Adjustment of biaxial strain in the (001) plane to obtain a given minimum direct gap in SiGe2 (I-4m2)

For SiGe2 (I-4m2), the biaxial strain in the (001) plane is sought at which the minimum direct gap equals 0.417 eV, with a tolerance of 0.020 eV. The values are obtained from calculations with GLLB-SC in GPAW. The calculations rest on crystal structures obtained beforehand by relaxation with r2SCAN. Calculations can be performed only at the following settings: -1, 0, +1 and +2 %.

The first run, at 0 %, gives 0.868 eV.
This value is too high, and a single run does not indicate in which direction to proceed. A second run is therefore made at +1 %, giving 0.655 eV.
A straight line through the last two runs reaches the target at about +2.1 %. The nearest available setting is +2 %, which gives 0.428 eV.
With this result the target of 0.417 eV is met within the tolerance, and the search is complete.